We want the biaxial strain in the (001) plane at which the volume per atom of ZnCu2GeSe4 (I-42m) comes to 21.630 Å³, give or take 0.020 Å³. Calculations with PBEsol in Quantum ESPRESSO 7.5 should tell us. Keep in mind that the calculations can only be done at 0, +1, +2 and +3 %.

First up is 0 %, giving 21.371 Å³. So far the result is too low. We know that stretching a crystal usually gives it more volume, so that points to +2 % as the next setting. It gives 21.632 Å³. That is inside the tolerance, so the search stops here after two runs. An interpolation between the runs gives about +1.98 % as the setting for exactly 21.630 Å³.